We want to know at which share of Se replaced by Te the lattice parameter c of LiAlSe2 (I-42d) comes to 11.780 Å, allowing 0.050 Å either way. PET-OMAD-S calculations in UPET will tell us. In this exercise, calculations are limited to 0, 25, 75 and 100 %.

The first run, at 0 %, gives 10.757 Å.

Our first run sat at the end of the range of settings, and its value came out too low. Only settings on one side remain, so we try 25 % next, which gives 10.983 Å.

The last step went the right way but not far enough, so we go on to 75 %. It gives 11.506 Å.

The result moved the right way without reaching the target. A run further on, at 100 %, gives 11.813 Å.

The result is within the tolerance, and the search is finished after four runs.

By interpolation, the setting for exactly 11.780 Å is about 97.3 %.